The question here is at which strain along [110] under uniaxial stress the minimum direct gap of AlGa2As3 (I-4m2) reaches 0.50 eV, within 0.01 eV. It is answered with PBEsol calculations in GPAW with local orbitals. The geometries are taken from an earlier relaxation carried out with PBE. Calculations for this entry are available only at 0, +1, +2 and +3 %.

The opening run is made at 0 % and comes out at 0.60 eV. Too high at the extreme setting, so the next run moves inward. At +1 % the result is 0.55 eV.

A linear estimate from the last two results puts the target near +2.0 %, so the next run is at +2 %, the closest setting available, and gives 0.49 eV. This meets the target of 0.50 eV within the tolerance, and the search is complete.